# Screening films that contain lanthanum by surface energy

Which of 10 films that contain lanthanum has a surface energy of 1.16 J/m², within 0.03 J/m²? We calculate the surface energy one candidate at a time with PET-OMat-S+D3(BJ) in UPET.

We start from the mean nearest-neighbour distance of the candidates, which earlier calculations provide and the following table shows.

| candidate | crystal structure | film | mean nearest-neighbour distance (Å) |
|---|---|---|---|
| LaAsTe(010) | Pnma | 8.3 Å | 2.814 |
| LaGdO3(11-20) | P3m1 | 3.8 Å | 2.190 |
| LaAlO3(100) | I4/mcm | 8.1 Å | 1.968 |
| LaScO3(001) | Pnma | 11.3 Å | 2.129 |
| NaLaTe2(10-10) | R-3m | 6.6 Å | 3.058 |
| LaZnSbO(100) | P4/nmm | 6.3 Å | 2.463 |
| Na2LaLuS4(010) | C2/m | 6.1 Å | 2.682 |
| LaLuO3(11-20) | P3m1 | 3.7 Å | 2.141 |
| LaCl3(0001) | P6_3/m | 8.7 Å | 2.804 |
| La2ZnP2Te(11-20) | P-6m2 | 9.2 Å | 2.564 |

Earlier results for films that contain lanthanum show that those with a larger mean nearest-neighbour distance mostly have a lower surface energy. We use this to guide the choice.

A first calculation for NaLaTe2(10-10) yields 0.71 J/m². The result falls short of the target. Next comes La2ZnP2Te(11-20), whose mean nearest-neighbour distance is smaller at 2.564 Å, and it yields 0.73 J/m². The value lies below the target, so the next candidate has a smaller mean nearest-neighbour distance: LaScO3(001) at 2.129 Å, giving 1.43 J/m². Fitting a straight line to the last two results places the target at a mean nearest-neighbour distance of about 2.297 Å. LaGdO3(11-20), at 2.190 Å, is the closest of those left, and its result is 1.17 J/m². The result satisfies the target 1.16 J/m², so the search ends here. It takes four runs.